### Solution: picking one of the films that contain aluminium with a set ionisation energy

Question: which of the 12 films that contain aluminium reaches an ionisation energy of 6.088 eV, within 0.080 eV? It is answered by calculating one candidate at a time with HSE06 in VASP. All structures come from an earlier relaxation with PBEsol, a different method. The band gap of each candidate is known from earlier calculations:

| candidate | crystal structure | film | band gap (eV) |
|---|---|---|---|
| AlIn2As3(100) | Imm2 | 8.4 Å | 1.85 |
| Al3SbAs2(100) | Imm2 | 8.3 Å | 1.69 |
| Al2BAs2P(010) | – | 11 Å, P at the surface | 1.29 |
| AlGa2Sb2As(010) | Imm2 | 8.5 Å | 1.30 |
| AlGa2BAs4(11-20) | P3m1 | 9.6 Å | 1.54 |
| InAlN2(11-20) | – | 8 Å, In at the surface | 2.14 |
| Al2S3(10-10) | R-3c | 3.5 Å | 4.08 |
| Al3GaO6(0001) | – | 9 Å, Ga at the surface | 5.60 |
| AlGa2Sb3(100) | Imm2 | 4.3 Å | 1.84 |
| AlGa4P5(11-20) | R3m | 7.7 Å | 1.92 |
| Al2SbAs(11-20) | R3m | 12.6 Å | 1.28 |
| AlGa2SbAs2(010) | Imm2 | 8.3 Å | 1.41 |

Since earlier results for films that contain aluminium mostly pair a larger band gap with a higher ionisation energy, this trend directs the search.

The first candidate is AlGa2Sb3(100), with an ionisation energy of 5.346 eV.

Since the value is too low, the search moves to a larger band gap. The choice is InAlN2(11-20) (2.14 eV), which gives 5.995 eV.

Too low. Next is Al2S3(10-10), chosen for its larger band gap of 4.08 eV, and it gives 7.032 eV.

Based on the results so far and the search rule, the band gap of the wanted crystal should lie between 2.14 eV and 4.08 eV. None of the untried candidates has a value there, so the search stops without a result. The closest value, 5.995 eV, belongs to InAlN2(11-20).